## Finding a target density among crystals that contain sulfur

Candidates are 12 crystals that contain sulfur. Want density at 5.771 g/cm³, within 0.200 g/cm³. PBE+D3(BJ) in GPAW, one at a time. Candidates and their mean atomic mass, known in advance:

```
candidate             mean atomic mass (u)
Li4Ga4Se7S (P3m1)                    55.72
HfTi2WS8 (P-6m2)                     59.55
Mo4Te2SeS5 (Pm)                      73.19
Ga2SeS (P2_1/m)                      62.62
ScAuTeS (R3m)                       100.40
AlGa9In2Se3S9 (P31m)                 58.73
K2Al2Se3S (P3m1)                     50.14
SnS2 (CdI2 type)                     60.94
VW3Se6S2 (P3m1)                      95.03
PtSnSe2S2 (P-3m1)                    89.31
Hf4Te3Se3S2 (P3m1)                  116.48
HfTaTe2S2 (P2/m)                    113.13
```

Among crystals that contain sulfur, earlier results link a higher mean atomic mass to a higher density in most cases. The choice follows this.

1. SnS2 first. Result: 4.512 g/cm³.
2. This is below the target, so a crystal with a higher mean atomic mass is next: Mo4Te2SeS5, with 73.19 u. It gives 6.327 g/cm³.
3. From the last two results, a straight line points to a mean atomic mass of about 69.44 u. Ran Ga2SeS (62.62 u): 4.654 g/cm³.

End of search. Going by the results and the rule used, the mean atomic mass we want is between 62.62 u and 73.19 u. No candidate left to try is in that window. Nearest so far: Mo4Te2SeS5 (6.327 g/cm³).